Aim: find the biaxial strain in the (0001) plane at which Ga5InSbAs5 (P3m1) has a density of 5.04 g/cm³ (tolerance 0.02 g/cm³). Method: SevenNet-l3i5, run in SevenNet. The available settings are -2.4, -1.2, 0, +1.2 and +2.4 %. No runs are possible between or beyond them.

At 0 % the result is 5.16 g/cm³. The result is too high, and stretching a crystal usually lowers its density. Moved to +1.2 % accordingly, which gives 5.07 g/cm³. Moving on in the same direction to +2.4 %, since the last step fell short, gives 4.99 g/cm³. Result: no setting found. +1.2 % and +2.4 % bracket the target of 5.04 g/cm³ but both miss it by more than the tolerance, and no setting lies between them. Best is +1.2 % (5.07 g/cm³). Linear estimate for the target: about +1.7 %.